A search over crystals of two elements for a set volume per atom

Which crystal has a volume per atom of 14.7 Å³, within 0.6 Å³? There are 8 crystals of two elements to choose from. We calculate the volume per atom for one at a time, with PBE in VASP. Each candidate comes with a known mean atomic mass, shown in the table.

```
candidate        mean atomic mass (u)
Mo5Si3 (I4/mcm)                    71
Ta5Si (F-43m)                     155
Nb2Te (R-3m)                      104
WTe2 (Pmn2_1)                     146
InP (Pmma)                         73
Sn5As3 (Pmmm)                     102
TlAs2 (P4/nmm)                    118
Si2N (C222)                        23
```

To choose, we look at earlier results for crystals of two elements. There, a larger volume per atom mostly goes with a higher mean atomic mass.

For WTe2, the first candidate, we get 28.4 Å³. The value exceeds the target. Next is Si2N, with a lower mean atomic mass, namely 23 u. The calculation gives 12.8 Å³. The result lies below the target. So we turn to Mo5Si3, which has a higher mean atomic mass of 71 u. Its value is 14.4 Å³. So this is the crystal we wanted. The search took three runs.